Screening crystals that contain scandium by effective hole mass

The task is to find which of 11 crystals that contain scandium comes to an effective hole mass of 0.8 mₑ, allowing 0.1 mₑ. The candidates are calculated with AM05 in VASP, one at a time. The crystal structures used here had been relaxed beforehand with a different method, PBEsol.

Earlier calculations give the band gap for every candidate, as shown in the following table.

| candidate | band gap (eV) |
|---|---|
| ScAl2GaO6 (R3) | 4.75 |
| ScAl2GaN4 (P3m1) | 2.88 |
| ScAl2N3 (P3m1) | 2.96 |
| LuScSi2O7 (C2) | 4.79 |
| KScSn2O6 (P4/mmm) | 1.59 |
| ScZnAlO4 (R3m) | 2.58 |
| YScGaInN4 (R3m) | 0.93 |
| ScZnInO4 (R3m) | 1.90 |
| ScAlGa4In2Se12 (P1) | 0.64 |
| ScInSi2O7 (C2/c) | 3.65 |
| ScGaIn2N4 (R-3m) | 1.17 |

Among crystals that contain scandium, a larger band gap has mostly been found together with a larger effective hole mass in earlier results, so this helped decide which candidate to try next.

For the first candidate, ScZnInO4, the calculated effective hole mass is 1.9 mₑ.

Since the result is above the target, a crystal with a smaller band gap is chosen next. This is ScAlGa4In2Se12, whose band gap is 0.64 eV, and it gives 0.8 mₑ.

With this value inside the tolerance, this crystal is the one that was looked for.